In this example we had 9 crystals of space group Fm-3m that contain chlorine and wanted to find one with an effective electron mass of 0.689 mₑ, within 0.010 mₑ. We calculated the effective electron mass with PBE in the unnamed code, one candidate at a time.

The following table shows the band gap for each candidate, taken from earlier calculations.

| candidate | band gap (eV) |
|---|---|
| CsTlCl3 | 1.032 |
| Rb2SnCl6 | 2.526 |
| K2AlAgCl6 | 2.186 |
| Cs2SnCl6 | 2.654 |
| Cs2AlCuCl6 | 0.639 |
| Tl2SnCl6 | 2.449 |
| Cs2InTlCl6 | 2.502 |
| CsInCl3 | 1.581 |
| Na2SnCl6 | 2.322 |

We used a trend seen in earlier results for crystals of space group Fm-3m that contain chlorine: those with a larger band gap mostly had a larger effective electron mass. This guided which candidate we picked.

As the first candidate we took CsTlCl3. The result was 0.328 mₑ. Since the value was too low, the next candidate needed a larger band gap. We took Cs2SnCl6 (2.654 eV), which gave 0.684 mₑ. Since this matched the target of 0.689 mₑ closely enough, we had found the crystal we wanted.